## Density among crystals of space group I-4 that contain oxygen

Task: pick out, from 11 crystals of space group I-4 that contain oxygen, one with a density of 6.43 g/cm³ (within 0.20 g/cm³). The density comes from LDA runs in GPAW, one crystal per run. We start from the mean atomic mass, which is known for all candidates:

| candidate | mean atomic mass (u) |
|---|---|
| BPO4 | 18 |
| YTaSi2O8 | 38 |
| Hf2SiGeO8 | 49 |
| Zr2HfGeO8 | 47 |
| BaMo2PbO8 | 55 |
| BeSO4 | 18 |
| AlPO4 | 20 |
| SiGeO4 | 27 |
| SrHfTiPbO6 | 62 |
| SiO2 | 20 |
| LiAlGeO4 | 24 |

We use a rule from earlier results for crystals of space group I-4 that contain oxygen. A higher mean atomic mass usually comes with a higher density. This guides the choice.

First up is Hf2SiGeO8, with a result of 8.31 g/cm³. A lower mean atomic mass should bring the value down. So we try YTaSi2O8, at 38 u. The result is 6.51 g/cm³. So this crystal is the one sought. We stop here.